# Searching crystals that contain magnesium for a chosen minimum direct gap

The task is to find, among 12 crystals that contain magnesium, one with a minimum direct gap of 5.75 eV, give or take 0.10 eV. Each candidate is calculated in turn with RPBE in SIESTA. The atomic positions and cells come from an earlier relaxation with PBEsol.

The following table lists the known mean atomic mass of each candidate:

```
candidate    structure  mean atomic mass (u)
Mg5HgS6           P3m1                    43
MgZnO2            P3m1                    30
MgCO3             R-3c                    17
Mg4ZnO5           Immm                    24
MgZn3CdS5          R3m                    49
MgZn3O4             Cm                    36
MgScGaO4           R3m                    29
MgCd3Hg3Te7        R3m                   133
MgCdGeSnO6          R3                    42
MgZn4Cd3O8          Cm                    47
MgZnGeSnO6          R3                    38
MgZn3CdSe5         R3m                    73
```

In earlier results for crystals that contain magnesium, those with a higher mean atomic mass mostly had a smaller minimum direct gap. This rule shapes which candidate comes next.

The search opens with MgCdGeSnO6. Its minimum direct gap is 1.73 eV. The result is too low. The next pick is MgCO3, with a lower mean atomic mass of 17 u. It returns 5.70 eV. It lies within the tolerance, so this is the crystal that was sought. The search took two runs.